Among 12 films that contain phosphorus, we look for a minimum direct gap of 1.885 eV, within 0.040 eV. One candidate at a time, r2SCAN+D3(BJ) calculations in the unnamed code give the minimum direct gap. The following table gives the mean nearest-neighbour distance of the candidates, taken from earlier calculations.

```json
[
  {"candidate": "GaInP2(11-20)", "crystal structure": "P3m1", "film": "10.0 Å", "mean nearest-neighbour distance (Å)": 2.38},
  {"candidate": "GaIn2AsP2(010)", "crystal structure": "Cc", "film": "18.5 Å", "mean nearest-neighbour distance (Å)": 2.43},
  {"candidate": "Si6P2N4O3(010)", "crystal structure": "–", "film": "8 Å, P at the surface", "mean nearest-neighbour distance (Å)": 1.70},
  {"candidate": "GaInAsP(11-20)", "crystal structure": "R3m", "film": "10.4 Å", "mean nearest-neighbour distance (Å)": 2.41},
  {"candidate": "BeSnP2(110)", "crystal structure": "I-42d", "film": "9.5 Å", "mean nearest-neighbour distance (Å)": 2.24},
  {"candidate": "AlGa2P3(100)", "crystal structure": "Imm2", "film": "11.7 Å", "mean nearest-neighbour distance (Å)": 2.33},
  {"candidate": "In5AsP3N(010)", "crystal structure": "Imm2", "film": "8.2 Å", "mean nearest-neighbour distance (Å)": 2.42},
  {"candidate": "ZnP2(100)", "crystal structure": "Pna2_1", "film": "9.2 Å", "mean nearest-neighbour distance (Å)": 2.22},
  {"candidate": "In6SbAs2P3(10-10)", "crystal structure": "P31m", "film": "6.5 Å", "mean nearest-neighbour distance (Å)": 2.57},
  {"candidate": "LiZnP(110)", "crystal structure": "half-Heusler", "film": "10.2 Å", "mean nearest-neighbour distance (Å)": 2.41},
  {"candidate": "Al2GaAsP2(010)", "crystal structure": "Imm2", "film": "9.8 Å", "mean nearest-neighbour distance (Å)": 2.35},
  {"candidate": "Al2SbP(11-20)", "crystal structure": "R3m", "film": "10.3 Å", "mean nearest-neighbour distance (Å)": 2.42}
]
```

We choose candidates using a trend from earlier results for films that contain phosphorus: where the mean nearest-neighbour distance is larger, the minimum direct gap is mostly smaller.

Our first calculation, for LiZnP(110), yields 1.710 eV.

Too low, so we pick AlGa2P3(100), with a smaller mean nearest-neighbour distance of 2.33 Å, and get 1.777 eV.

From the last two points, a straight line gave about 2.20 Å for the mean nearest-neighbour distance at the target. ZnP2(100), with 2.22 Å, was nearest among those left and gave 1.882 eV.

The search therefore ends with this crystal as the one we are looking for.